**Data on PbS (single layer): share of Pb replaced by Ge and the resulting band gap**

The aim is to find the share of Pb replaced by Ge at which the band gap of PbS (single layer) reaches 1.301 eV, to within 0.020 eV. The band gap is calculated with LDA in the unnamed code. Calculations are available only at the following settings: 0, 25, 50, 75 and 100 %.

The first run, at 100 %, gives 1.060 eV. With the first value too low at an end of the available range, all remaining settings lie on one side of it. Next comes 50 %, at which the result is 1.292 eV. This value is acceptable, being within the tolerance, and the search concludes with two runs in all.